Using PBEsol in Quantum ESPRESSO, calculate the substitution energy of 9 antimony-doped crystals that contain phosphorus one by one until one comes to 0.778 eV within 0.050 eV. Table of changes in volume per atom for the candidates, taken from earlier calculations:

| candidate | crystal structure | defect | change in volume (%) |
|---|---|---|---|
| Al4Ga2As5P | Cm | Sb-doped, cell of 36 atoms | 1.36 |
| ZrNiP2 | P4/nmm | Sb-doped, cell of 32 atoms | 2.25 |
| LiFeP | P4/nmm | Sb-doped, cell of 24 atoms | 3.51 |
| NaPN2 | I-42d | Sb-doped, cell of 32 atoms | 5.03 |
| Hf3Ru3As2P | P-6 | Sb-doped, cell of 27 atoms | 1.81 |
| AlGaInP3 | Imm2 | Sb-doped, cell of 30 atoms | 2.23 |
| AlGaIn3P5 | R3m | Sb-doped, cell of 40 atoms | 1.56 |
| Ga4AsP3 | P-43m | Sb-doped, cell of 32 atoms | 1.55 |
| Na2Mn2AsP | P4mm | Sb-doped, cell of 24 atoms | 4.78 |

In earlier results for antimony-doped crystals that contain phosphorus, a higher substitution energy was mostly found together with a larger change in volume per atom. This steers the choice.

For Sb-doped Hf3Ru3As2P, taken first, the calculated substitution energy is 1.152 eV. The value is too high, so the next pick has a smaller change in volume per atom. Sb-doped Ga4AsP3, with 1.55 %, gives 0.783 eV. Match found: this is the crystal that was looked for. Search closed.